The band gap of Mg2GeSnO6 (R3) is to be brought to 3.31 eV, within 0.02 eV, by adjusting the pressure. Each setting is calculated with PBEsol using VASP. Calculations are available only at the following settings: 0, 2, 4 and 8 GPa.

The first run, at 0 GPa, gives 3.15 eV. The first run was made at a setting at one end of the range, and its value was too low, so only settings on one side remain. The next run therefore uses 2 GPa, which gives 3.23 eV. A linear estimate from the last two runs puts the target at about 4.0 GPa. The closest setting available is 4 GPa, and it gives 3.31 eV. This value is acceptable, being within the tolerance, and the search concludes with three runs in all.

For reference, the runs described above are tabulated here in the order in which they were performed.

```
pressure (GPa)  band gap (eV)
0                        3.15
2                        3.23
4                        3.31
```